For SnO2 (rutile), the biaxial strain in the (110) plane is changed until the band gap is 0.209 eV, within 0.050 eV. All runs are done with PBE in VASP. Only the values -2.4, -1.2, 0, +1.2 and +2.4 % can be sampled in the calculations.

We start at 0 %. The result is 0.632 eV. Too high so far. To find the direction, a second run is made at −1.2 %, giving 0.862 eV. From a straight line through the last two points, the target lies at about +2.2 %. The run at +2.4 % gives 0.181 eV. This value is close enough to the target. The search is complete after three runs.